**Screening of crystals that contain zinc by minimum direct gap**

A crystal with a minimum direct gap of 0.58 eV, to within 0.10 eV, is to be found among 13 crystals that contain zinc. Each candidate is calculated in turn with PBEsol in GPAW. All calculations were performed on structures previously relaxed with rev-vdW-DF2.

The mean atomic mass of each candidate is already known and is listed below.

| candidate | structure | mean atomic mass (u) |
|---|---|---|
| Zn2SnTeSe2 | P3m1 | 89 |
| ZnPbO2 | P4mm | 76 |
| ZnSn3O4 | P4mm | 61 |
| ZnSnO2 | P4mm | 54 |
| ZnCd2F6 | Immm | 45 |
| ZnGeSn2O4 | Cm | 55 |
| ZnSnS2 | P-6m2 | 62 |
| ZnCl2 | R-3m | 45 |
| ZnPbSe2 | P-6m2 | 108 |
| ZnSn3O4 | Cm | 61 |
| ZnGeO2 | P4/nmm | 43 |
| ZnPbTe2 | P-6m2 | 132 |
| ZnPbSeS | P3m1 | 96 |

Among crystals that contain zinc, a higher mean atomic mass has mostly been found together with a smaller minimum direct gap in earlier results, and the selection was guided accordingly.

The search begins with ZnSnO2, which gives 1.85 eV. Since the value is too high, a candidate with a higher mean atomic mass is chosen. Zn2SnTeSe2 (89 u) gives 0.52 eV. The target of 0.58 eV is matched within the tolerance by this crystal, and the search was closed after two runs.